We have 12 crystals of space group P4mm that contain silicon. We want one with a bulk modulus of 185 GPa, give or take 5 GPa. Each candidate is calculated in turn, using SevenNet-l3i5 in SevenNet.

Earlier calculations give the formation energy of each candidate. They are listed below.

| candidate | formation energy (eV/atom) |
|---|---|
| ScVSi2S2 | −0.85 |
| Pd6Si5Ge | −0.43 |
| SrZrNi4Si4 | −0.67 |
| Hf2V2SiGe | −0.69 |
| Zr2V2SiGe | −0.73 |
| VAlSi2S2 | −0.40 |
| PdPt2Si3 | −0.55 |
| CeYCu4Si2Ge2 | −0.55 |
| VWSi3Ge | −0.28 |
| WMoSi2Ge2 | −0.22 |
| TaWSi3Ge | −0.28 |
| RuWSi3Ge | −0.27 |

In earlier results for crystals of space group P4mm that contain silicon, formation energy and bulk modulus mostly rise together. So we pick candidates by their formation energy. Our first calculation is for Zr2V2SiGe. It gives 136 GPa. Since the value is too low, a crystal with a higher formation energy is chosen next. This is PdPt2Si3, with −0.55 eV/atom, and it gives 183 GPa. This crystal meets the target, 185 GPa, and we stop after two runs.